The biaxial strain in the (10-10) plane at which the volume per atom of NaZr2BiO6 (R3) reaches 13.950 Å³ within 0.040 Å³ is sought. It is determined by r2SCAN calculations with the unnamed plane-wave code. Calculations can be carried out only at -2, -1, 0, +1 and +2 %.

Starting at +1 %, the result is 13.844 Å³. It is known that stretching a crystal usually gives it more volume. With the current value too low, +2 % was therefore chosen next, and 14.035 Å³ was obtained. The search ends without a match. The results for +1 % and +2 %, which are adjacent settings, bracket 13.950 Å³, yet both fall outside the tolerance. +2 % comes closest, at 14.035 Å³. Linear interpolation places the target at roughly +1.6 %.